The task was to find the share of As replaced by P at which the lattice parameter a of NaScAg2As2 (P-62m) reached 6.782 Å, within 0.010 Å. This was answered with calculations using PBE in GPAW. The available settings were 0, 33.3, 50, 83.3 and 100 %, and no runs were made at other values.

We started at 0 %, which gave 6.982 Å.

The opening run sat at one end of the range of settings, and its result was too high. That left settings on one side only, and the run at 33.3 % that followed gave 6.903 Å.

From the last two runs, a linear estimate placed the target near 84 %. We used the closest available setting, 83.3 %, and obtained 6.821 Å.

Going further in the same direction, we ran the calculation at 100 % and obtained 6.784 Å.

This was within the tolerance, and the search ended there.

Below, the runs are listed in the order they were made.

<table>
<tr><th>share replaced (%)</th><th>a (Å)</th></tr>
<tr><td>0</td><td>6.982</td></tr>
<tr><td>33.3</td><td>6.903</td></tr>
<tr><td>83.3</td><td>6.821</td></tr>
<tr><td>100</td><td>6.784</td></tr>
</table>